The question considered here is at which biaxial strain in the (100) plane the density of Y3Sc2AlN6 (Cm) reaches 4.989 g/cm³, to within 0.007 g/cm³. It is answered by calculations with MACE-MPA-0 in MACE 0.3.16. Only the settings -0.8, 0, +0.8 and +1.6 % are accessible to calculation.

A first calculation at 0 % yields 5.036 g/cm³.

At this stage the result is too high. It is known that stretching a crystal usually lowers its density, and the search therefore moves to +1.6 %, where the value is 4.944 g/cm³.

Drawing a straight line through the two most recent results, one expects the target at roughly +0.82 %. At +0.8 %, the nearest setting to this, the value is 4.989 g/cm³.

The deviation from the target is within the tolerance, and the search ends here.